The aim of this search is to find the pressure at which the density of La2AlRuO6 (P4/mmm) reaches 7.407 g/cm³, within 0.020 g/cm³. Each setting is checked by a calculation with PBEsol in VASP. The available settings are 0, 3, 6 and 12 GPa, and runs at any other setting are not possible.

Starting at 6 GPa, the workflow obtains 7.496 g/cm³. The value obtained so far is too high. Because pressure raises the density, the search moves to 3 GPa, which gives 7.400 g/cm³. This meets the target within the allowed tolerance, and the search ends with two runs in total.